For ZrHfTi2Si8 (Amm2), the question was at which biaxial strain in the (001) plane its in-plane stress would equal 3.3 GPa, to within 0.7 GPa. Runs with r2SCAN in VASP were made to answer it. Runs were possible at -2, -1, +1 and +2 % and at no intermediate or further settings.

At -1 %, the first run gave -3.3 GPa.

The value so far was too low. Since more stretching needs more tensile stress, the next run used +1 %, which gave 3.1 GPa. The result lay within the tolerance of the target, so the search for 3.3 GPa was complete after two runs.